Calculations with LDA in CP2K 2026.2 determine which biaxial strain in the (110) plane brings the effective hole mass of Cs2Sn2Br3Cl3 (P4mm) to 0.17 mₑ, within 0.01 mₑ. The geometries had been relaxed with PBEsol before the present calculations. The available settings are restricted to -0.8, 0, +0.8 and +1.6 %.

Starting point: 0 %, with a result of 0.15 mₑ. Since the value is too low and its dependence on the setting is not yet known, a second run is made at -0.8 %. It gives 0.12 mₑ. Fitting a straight line to the last two results puts the target near +0.53 %. The run is made at +0.8 %, the nearest available setting, and gives 0.18 mₑ. This is within the tolerance of the target, and the search stops after three runs.